## Finding the pressure that gives GeTe (R3m) the wanted lattice parameter c

The target was a lattice parameter c of 10.79 Å for GeTe (R3m), with a tolerance of 0.03 Å, and the setting to find was the pressure. All runs used r2SCAN in VASP 6.6.1. The set of settings open to calculation was 0, 1, 2, 3 and 4 GPa, and nothing else.

At 4 GPa, the first result was 10.39 Å.
The result so far was too low, and pressure usually shortens the lattice parameters. That pointed to 2 GPa as the next setting, which gave 10.62 Å.
The last step had gone the right way but not far enough, so the next run was at 1 GPa, further on. It gave 10.79 Å.
That matched the target of 10.79 Å within the tolerance, so I stopped.

Below is the full list of runs, in the same order as they were made.

```
pressure (GPa)  c (Å)
4               10.39
2               10.62
1               10.79
```